Calculations with PBEsol in the unnamed plane-wave code are used to identify which of 12 tellurium-doped crystals that contain nitrogen reaches a change in volume per atom of 1.1 %, within 0.1 %, by taking the candidates one at a time. From earlier calculations, we know the distance to the site's neighbours of each candidate. The values are collected in the table below.

```
candidate   crystal structure                      defect  mean distance to neighbours (Å)
Th2BrN2Cl              P2_1/m  Te-doped, cell of 24 atoms                             3.56
Ge3N4                  P6_3/m  Te-doped, cell of 28 atoms                             2.10
Al5GaAs3N3               P3m1  Te-doped, cell of 48 atoms                             2.59
Si3N4                    P31c  Te-doped, cell of 28 atoms                             2.06
GaN                  wurtzite  Te-doped, cell of 36 atoms                             2.25
Ga2PN                    P3m1  Te-doped, cell of 36 atoms                             2.54
Hf3N4                   I-43d  Te-doped, cell of 56 atoms                             2.37
PtN2                     Pa-3  Te-doped, cell of 24 atoms                             2.24
In3AsPN                  P3m1  Te-doped, cell of 54 atoms                             2.79
AlN               zinc blende  Te-doped, cell of 54 atoms                             2.19
Al4Ga2P3N3               P3m1  Te-doped, cell of 48 atoms                             2.56
AgCSN                    Pnnm  Te-doped, cell of 32 atoms                             2.03
```

For tellurium-doped crystals that contain nitrogen, earlier results suggest that the distance to the site's neighbours and the change in volume per atom tend to move in opposite directions: a larger distance to the site's neighbours mostly comes with a smaller change in volume per atom. This guides the choice of candidates.

We start with Te-doped Al5GaAs3N3, for which the calculation gives 1.6 %. Because the last value is too high, the next candidate should have a larger distance to the site's neighbours. Te-doped In3AsPN, at 2.79 Å, is chosen and yields 1.1 %. This is within the tolerance around the target of 1.1 %, so the crystal sought has been found.